Using UPET and PET-MAD-S 1.6+D3(BJ), the surface energy is calculated for candidates from a set of 9 films with (11-20) faces, one at a time, until a value within 0.030 J/m² of 0.551 J/m² is found. Earlier calculations give the following values of mean nearest-neighbour distance for the candidates.

```
candidate,crystal structure,film,mean nearest-neighbour distance (Å)
ZnCd2Te3(11-20),P3m1,9.2 Å,2.691
GaInP2(11-20),P3m1,6.0 Å,2.378
MgZnO2(11-20),P3m1,9.9 Å,1.921
CuAgBrCl(11-20),P3m1,7.9 Å,2.375
AlGa4P5(11-20),R3m,5.8 Å,2.325
Sr2CaF6(11-20),P-3m1,3.9 Å,2.306
AlGa2InSb4(11-20),P3m1,8.8 Å,2.655
Ga5SbAs2P2(11-20),R3m,6.1 Å,2.396
GaInSb2(11-20),P3m1,8.9 Å,2.681
```

For films with (11-20) faces, earlier results indicate that mean nearest-neighbour distance and surface energy mostly move in opposite directions: a larger mean nearest-neighbour distance goes with a lower surface energy. This relation is used to select candidates. The first candidate is AlGa2InSb4(11-20). Its surface energy is 0.608 J/m². Above target. Selecting a larger mean nearest-neighbour distance: ZnCd2Te3(11-20), mean nearest-neighbour distance 2.691 Å, result 0.385 J/m². Since the value falls short of the target, the search moves to a smaller mean nearest-neighbour distance. GaInSb2(11-20), at 2.681 Å, gives 0.542 J/m². This crystal meets the criterion, which concludes the search.